From 9 crystals of space group P-4m2, a crystal with a minimum direct gap of 1.162 eV, within 0.100 eV, is to be found. Candidates are calculated singly with G0W0@PBE in VASP. Prior to these calculations, the structures had been relaxed with PBEsol.

Each candidate is listed below together with its known mean atomic mass.

\begin{tabular}{lr}
\hline
candidate & mean atomic mass (u) \\
\hline
Hf3TiO8 & 59 \\
B2SbP & 44 \\
Ga2SbP & 73 \\
Be4Te3Se & 62 \\
Al2SbP & 52 \\
CsMgAgSe2 & 85 \\
CdZnS2 & 60 \\
Zr3TiO8 & 37 \\
Ga4As3P & 67 \\
\hline
\end{tabular}

Earlier results for crystals of space group P-4m2 show that those with a higher mean atomic mass mostly have a smaller minimum direct gap. This is used to guide the choice of candidates.

1. A minimum direct gap of 2.778 eV is obtained for Be4Te3Se, the first candidate.
2. This is too high, so a crystal with a higher mean atomic mass is taken next: CsMgAgSe2, with 85 u. It gives 1.135 eV.

With two runs made in total, this crystal is identified as the one sought.